## Searching among crystals of two elements for a given band gap

Worked exercise: from a list of 12 crystals of two elements, identify one with a band gap of 0.42 eV, give or take 0.10 eV. The calculations use PBEsol+D3(BJ) in the unnamed code and are done one by one. Each candidate's mean atomic mass is available in advance, and the values are set out below.

\begin{tabular}{lrr}
\hline
candidate & structure & mean atomic mass (u) \\
\hline
InSe & P6\_3/mmc & 96.90 \\
HgF2 & fluorite & 79.53 \\
Na2S & antifluorite & 26.01 \\
SnO & P4/nmm & 67.35 \\
CoF2 & rutile & 32.31 \\
TeO2 & P2\_12\_12\_1 & 53.20 \\
NaBr & rock salt & 51.45 \\
HgTe & P3\_121 & 164.09 \\
InSb3 & I4/mmm & 120.03 \\
MgSe & zinc blende & 51.64 \\
PbS & R3m & 119.63 \\
Rb2S & antifluorite & 67.67 \\
\hline
\end{tabular}

Among crystals of two elements, a higher mean atomic mass has mostly gone with a smaller band gap in earlier results, and this guides which candidate to try. Starting with InSb3, the calculation gives 0.00 eV. Since the value is too low, we choose PbS, with a lower mean atomic mass of 119.63 u, and obtain 0.21 eV. To bring the value up, we move to InSe, whose mean atomic mass of 96.90 u is lower. Its result is 0.39 eV. This is the crystal we were looking for, so the search ends here.